At which strain along [100] under uniaxial stress does the volume per atom of Ga2O3 (C2/m) come to 11.270 Å³, within 0.007 Å³? Calculations with GFN1-xTB in tblite 0.8.0 answer this. The accessible settings are limited to 0, +1.2, +2.4 and +3.6 %.

Starting at 0 %, the calculation gives 11.182 Å³. Value so far: too low. Known behaviour: stretching a crystal usually gives it more volume. Next setting: +1.2 %, result 11.224 Å³. By a linear estimate, the target lies at about +2.5 %. Running at the nearest available setting, +2.4 %, gives 11.271 Å³. The result meets the target of 11.270 Å³ within tolerance. The search ends after three runs.